Our target is a volume per atom of 13.001 Å³, with a tolerance of 0.700 Å³, somewhere among 12 crystals of space group Cm. We calculate the candidates one by one with PBEsol in the unnamed plane-wave code. The table below lists the mean atomic mass of each candidate, which is already known.

```
candidate,mean atomic mass (u)
ZnCd2TeS2,80.32
LuScGa2O6,45.54
Nb3Co6PtW3,106.07
Mg5SnO6,28.02
Si7GeSn2,50.66
AlGa4InAs6,72.52
Zr3SnO8,43.36
Al3Ga2InN6,34.94
TaW3Si4Ge4,94.61
Mg2Cd3Te3Se2,92.66
ZnCd3Te2SeS,96.11
HfTiV2Si8,46.08
```

Among crystals of space group Cm, a higher mean atomic mass has mostly gone with a larger volume per atom in earlier results, and the search uses this to choose the next candidate. First up is TaW3Si4Ge4, with a result of 14.359 Å³. Since the value is too high, we pick Mg2Cd3Te3Se2, whose mean atomic mass is lower at 92.66 u. The calculation gives 30.918 Å³. With Mg2Cd3Te3Se2, the value moved away from the target instead of toward it. The mean atomic mass alone does not decide the outcome, and we continue. Since the value is too high, we pick Mg5SnO6, whose mean atomic mass is lower at 28.02 u. The calculation gives 13.090 Å³. This crystal therefore meets the target of 13.001 Å³, and the search is complete after three runs.